Searching films that contain iron for a crystal with a wanted net spin moment per atom

Which of 14 films that contain iron has a net spin moment per atom of 1.9 μB, within 0.1 μB? We calculate the net spin moment per atom one candidate at a time with PBE in GPAW. For each candidate, the density of states near the Fermi level is already known from earlier calculations:

| candidate | crystal structure | film | DOS within 0.2 eV of the Fermi level (states/eV per atom) |
|---|---|---|---|
| FeMo(110) | – | 9 Å, Fe at the surface | 1.0 |
| Fe2MoB4(001) | Immm | 6.3 Å | 0.5 |
| Fe3C2(110) | I4/mmm | 8.0 Å | 0.7 |
| Na2GaFe2As(100) | – | 8 Å, Ga at the surface | 0.7 |
| Fe3Ni(111) | Cu3Au type | 4.1 Å | 1.2 |
| Fe2CoAg(110) | Pmmm | 4.3 Å | 1.1 |
| FeRh(110) | CsCl type | 12.8 Å | 0.9 |
| FeCoB2(010) | Amm2 | 8.6 Å | 0.8 |
| FeSi2(111) | fluorite | 15.6 Å | 0.9 |
| V3Al2Fe5(110) | – | 10 Å, Al at the surface | 0.6 |
| Fe3Ni2(001) | Immm | 13.3 Å | 0.9 |
| FeNiPtMo(110) | P4mm | 5.7 Å | 1.0 |
| Ga2FeCo3As2(001) | – | 9 Å, Fe at the surface | 0.8 |
| KFe2As2(101) | I4/mmm | 3.6 Å | 0.7 |

We are guided by a trend from earlier results for films that contain iron: a higher density of states near the Fermi level mostly comes with a larger net spin moment per atom.

Our first calculation, for FeSi2(111), yields 0.0 μB. The value is too low, and Fe2CoAg(110), having a higher density of states near the Fermi level of 1.1 states/eV per atom, is therefore examined. It gives 1.9 μB. That matches the target of 1.9 μB, so this is the crystal sought.